# Search over shear strain between [001] and [110] for a given mean nearest-neighbour distance of GaIn2Bi2P (I-4m2)

The aim is to find the shear strain between [001] and [110] at which the mean nearest-neighbour distance of GaIn2Bi2P (I-4m2) reaches 2.671 Å, to within 0.001 Å. This is answered with r2SCAN calculations in VASP. Only the settings 0, +1.2, +2.4 and +3.6 % are available for these runs.

The first run, at 0 %, gives 2.682 Å.

The first run was made at one end of the range of settings, and its value came out too high. Only settings on one side of it therefore remain, so +1.2 % was run next, giving 2.678 Å.

A straight line through the last two runs reaches the target at about +3.3 %. The nearest available setting is +3.6 %, which gives 2.671 Å.

The result is within tolerance, which concludes the search.